We wanted to find the biaxial strain in the (001) plane at which the volume per atom of Si3Ge2Sn (Imm2) came to 24.258 Å³, within 0.050 Å³, and answered this with GFN1-xTB calculations in tblite. Only -2.4, -1.2, 0, +1.2 and +2.4 % were open to calculation, so the answer had to be chosen from among these values.

Starting at -1.2 %, we found 24.023 Å³. The result so far was too low. Since stretching a crystal usually gives it more volume, the next run used +1.2 %, which gave 24.536 Å³. From the last two runs, a linear estimate put the target at about -0.1 %. The nearest setting we could use was 0 %. It gave 24.287 Å³. This fell within the tolerance, so the search was complete after three runs.

For reference, the runs were tabulated as follows, in the sequence in which they were performed.

```
strain (%)  volume per atom (Å³)
-1.2                      24.023
1.2                       24.536
0                         24.287
```